## Search among crystals of space group R3m for a given mean nearest-neighbour distance

A crystal with a mean nearest-neighbour distance of 2.430 Å (tolerance 0.010 Å) is sought among 11 crystals of space group R3m. Each candidate is calculated in turn, using GFN1-xTB in tblite.

The candidates are listed with their known mean atomic masses:

\begin{tabular}{lr}
\hline
candidate & mean atomic mass (u) \\
\hline
Ga5As4N & 66 \\
Si7Ge3 & 41 \\
In7SbAs6 & 98 \\
Si4GeSnN8 & 30 \\
GaIn6P7 & 70 \\
Si3Sn7 & 92 \\
Si2GeSn2 & 73 \\
AlIn6As2P5 & 73 \\
Al4In3As4P3 & 60 \\
Ga3In4P7 & 63 \\
ZnPb3Te2Se2 & 138 \\
\hline
\end{tabular}

Earlier results for crystals of space group R3m show that those with a higher mean atomic mass mostly have a larger mean nearest-neighbour distance. This trend, which holds for crystals of space group R3m, was used to guide the choice.

1. First run, Si3Sn7: mean nearest-neighbour distance 2.628 Å.
2. Too high. Next is GaIn6P7, whose mean atomic mass is lower (70 u). Result: 2.545 Å.
3. Linear estimate: mean atomic mass about 40 u. The closest remaining candidate is Si7Ge3, at 41 u. Result: 2.436 Å.

This crystal is the one sought, and the search ends here.